**Searching crystals of three elements for a given density**

Out of 8 crystals of three elements, which one has a density of 6.8 g/cm³, to within 0.2 g/cm³? I calculated the candidates one by one with PBEsol in the unnamed code. The mean atomic mass is already known for every candidate, as listed below.

```
candidate        mean atomic mass (u)
Ga3InN (Pm-3m)                  67.60
ScTlO2 (R-3m)                   70.33
Sn2Rh3S2 (R-3m)                 87.18
LiAuBr2 (R-3m)                  90.93
CrAuO2 (R-3m)                   70.24
RbAsF6 (R-3)                    34.30
Mg2NCl (P-3m1)                  24.52
BaTiO3 (P1)                     46.64
```

Among crystals of three elements, the earlier results show a trend: a higher mean atomic mass mostly comes with a higher density. This tells us where to look.

First up is BaTiO3, and its density is 6.1 g/cm³. Too low, so the next choice is Ga3InN, whose mean atomic mass is higher at 67.60 u. The result is 6.7 g/cm³. That does it: Ga3InN gives 6.7 g/cm³, close enough to 6.8 g/cm³. The search took two runs.